Search over pressure for a chosen density in BP (zinc blende)

At which pressure does the density of BP (zinc blende) come to 3.061 g/cm³, within 0.007 g/cm³? Calculations with PET-MAD-S 1.6 in UPET 0.3.1 are used to answer this. Calculations are available only at the following settings: 0, 2, 4, 6 and 8 GPa.

At 0 GPa, the first run yields 2.965 g/cm³. As the result to date is too low, and because pressure raises the density, the search moves to 2 GPa. This gives 2.999 g/cm³.

A linear estimate based on the last two runs gives about 5.6 GPa. Taking the nearest available setting, 6 GPa, the result is 3.065 g/cm³. That is close enough to 3.061 g/cm³, and no further runs are made. In total three runs were needed.

The following table gives each of these runs in turn, in the order in which they were carried out.

| pressure (GPa) | density (g/cm³) |
|---|---|
| 0 | 2.965 |
| 2 | 2.999 |
| 6 | 3.065 |